The question is which of 13 crystals of two elements has a minimum direct gap of 1.38 eV, within 0.10 eV. I calculated the minimum direct gap with WC in Quantum ESPRESSO 7.5, one candidate at a time.

From earlier calculations we already know the formation energy of every candidate:

```json
[
  {"candidate": "Si5Ge (P3m1)", "formation energy (eV/atom)": 0.0045},
  {"candidate": "RuSi (zinc blende)", "formation energy (eV/atom)": 0.3475},
  {"candidate": "SrH2 (fluorite)", "formation energy (eV/atom)": -0.5541},
  {"candidate": "BAs (zinc blende)", "formation energy (eV/atom)": -0.0146},
  {"candidate": "BAs (wurtzite)", "formation energy (eV/atom)": -0.0058},
  {"candidate": "HgTe (P3_221)", "formation energy (eV/atom)": -0.0876},
  {"candidate": "MgSe (rock salt)", "formation energy (eV/atom)": -1.2793},
  {"candidate": "AlSb (wurtzite)", "formation energy (eV/atom)": -0.1345},
  {"candidate": "ZnTe (zinc blende)", "formation energy (eV/atom)": -0.3877},
  {"candidate": "SiGe (P-6m2)", "formation energy (eV/atom)": 0.0247},
  {"candidate": "Si3Ge (P3m1)", "formation energy (eV/atom)": 0.0159},
  {"candidate": "MgSe (NiAs type)", "formation energy (eV/atom)": -1.2688},
  {"candidate": "SiO2 (P3_121)", "formation energy (eV/atom)": -2.8401}
]
```

Among crystals of two elements, the earlier data show formation energy and minimum direct gap mostly moving in opposite directions: a higher formation energy usually means a smaller minimum direct gap. The choice of candidates follows that. The first candidate is BAs (zinc blende), and its minimum direct gap comes out at 3.27 eV. Since the result is above the target, I picked a crystal with a higher formation energy, RuSi with 0.3475 eV/atom, and got 0.46 eV. Going by a straight line through the last two results, the target sits at roughly 0.2289 eV/atom in formation energy. Next is SiGe (0.0247 eV/atom), the closest match left, at 0.45 eV. SiGe went in the opposite direction to what the formation energy suggested, so the formation energy is only a rough guide. Since the result is below the target, I picked a crystal with a lower formation energy, BAs (wurtzite) with -0.0058 eV/atom, and got 2.12 eV. Too high. Moving to a higher formation energy, the next candidate is Si3Ge (0.0159 eV/atom), which gives 0.81 eV. That's below the target. Next is Si5Ge, whose formation energy is lower at 0.0045 eV/atom, and it gives 1.37 eV. It's within the tolerance, so this is the one. Total: six runs.